## Dependence of the density of Ti3MoSi3Ge (Pmm2) on biaxial strain in the (100) plane

The search determines the biaxial strain in the (100) plane at which the density of Ti3MoSi3Ge (Pmm2) reaches 5.67 g/cm³ to within 0.01 g/cm³, using PBEsol calculations in GPAW. The computed data cover only the settings 0, +0.8, +1.6 and +2.4 %.

At +2.4 % the result is 5.56 g/cm³. It is known that stretching a crystal usually lowers its density. As the value obtained so far is too low, +1.6 % is chosen next and yields 5.59 g/cm³.

By a straight line through the two latest runs, the target lies at about −0.53 %, so 0 % is next, giving 5.67 g/cm³. As this lies within the tolerance, no further runs are needed. The search took three runs.

The runs are tabulated below in order of execution.

| strain (%) | density (g/cm³) |
|---|---|
| 2.4 | 5.56 |
| 1.6 | 5.59 |
| 0 | 5.67 |